# Matching a required formation energy within crystals of space group C2/m that contain sulfur

The task is to find which of 8 crystals of space group C2/m that contain sulfur has a formation energy of -0.4958 eV/atom, within 0.0100 eV/atom. We calculate the formation energy one candidate at a time with PBE+D3(BJ) in CP2K.

Each candidate's mean atomic mass is already known and appears below.

```
candidate    mean atomic mass (u)
InSbS3                      66.55
Sn3Se2S4                    71.37
BiSbS3                      85.38
Sb2As2Te3S3                 87.23
Sb2S3                       67.94
Bi2Sb2Te3S3                114.05
Sb4Te3S3                    96.60
CsLuS2O8                    41.67
```

The choice draws on earlier results for crystals of space group C2/m that contain sulfur: where the mean atomic mass is higher, the formation energy is mostly higher as well.

1. We start with Sb2As2Te3S3, which gives -0.1350 eV/atom.
2. Above target. Next comes Sn3Se2S4, with a lower mean atomic mass (71.37 u), and the result is -0.4371 eV/atom.
3. Fitting a straight line to the last two points gives a mean atomic mass of roughly 68.29 u. Of the remaining crystals, Sb2S3 comes closest at 67.94 u. It yields -0.3099 eV/atom.
4. The result for Sb2S3 moves away from the target, against the rule of thumb, so mean atomic mass is not the only factor. The search continues. To bring the value down, we pick a crystal with a lower mean atomic mass, InSbS3 at 66.55 u. It gives -0.4988 eV/atom.

This crystal fits the target of -0.4958 eV/atom, and the search stops here.